Picking a crystal with a set density of states near the Fermi level from crystals that contain titanium

Which of these 11 crystals that contain titanium has a density of states near the Fermi level of 0.568 states/eV per atom, give or take 0.040 states/eV per atom? One candidate at a time, PBE calculations in VASP 6.6.1 answer that.

Here is the mean nearest-neighbour distance for each candidate, taken from earlier calculations:

```
candidate  structure  mean nearest-neighbour distance (Å)
Ti4AlN5         R-3m                               2.0850
ZrHfTiN3        P3m1                               2.2120
TiCu4W         F-43m                               2.5566
TiCrCN           R3m                               2.0716
TiAlNi2      Heusler                               2.5529
TiMo          P4/mmm                               2.6507
HfTi3Si4          Pm                               2.5127
TiZn2Co      Heusler                               2.5923
TiNi            R-3m                               2.5942
TiReB           Fmmm                               2.3468
TiAgS2           R3m                               2.5401
```

Among crystals that contain titanium, a larger mean nearest-neighbour distance mostly goes with a higher density of states near the Fermi level, at least in earlier results. That is a useful guide here.

Starting with TiReB, the result is 0.422 states/eV per atom.

To bring the value up, HfTi3Si4 is next, as its mean nearest-neighbour distance is larger (2.5127 Å). The result is 0.303 states/eV per atom.

Here HfTi3Si4 breaks the rule of thumb, moving away from the target, so more than mean nearest-neighbour distance matters. With the last result too low, TiMo follows (mean nearest-neighbour distance 2.6507 Å, which is larger), and it gives 1.310 states/eV per atom.

From a linear estimate, the target should be near a mean nearest-neighbour distance of 2.5490 Å. Among the remaining crystals, TiAlNi2 (2.5529 Å) is closest and gives 0.875 states/eV per atom.

A straight line through the last two results puts the target at a mean nearest-neighbour distance of about 2.4839 Å. Of those left, TiAgS2 comes nearest (2.5401 Å), and it gives 0.568 states/eV per atom.

It falls within the tolerance, so the crystal has been found.